**Finding the biaxial strain in the (010) plane at which Mg2ZnO3 (Immm) reaches a target density**

Which biaxial strain in the (010) plane gives Mg2ZnO3 (Immm) a density of 4.87 g/cm³, within 0.01 g/cm³? Runs with PET-MAD-S 1.6 in UPET are carried out until this is settled. Each run must use one of the following settings: -2, -1, 0, +1 and +2 %.

A first calculation is made at 0 %. The result is 4.75 g/cm³. Because the current value is too low and stretching a crystal usually lowers its density, the setting is moved accordingly. The run at -2 % gives 4.87 g/cm³. This result lies within the tolerance of the target, and the search ends here.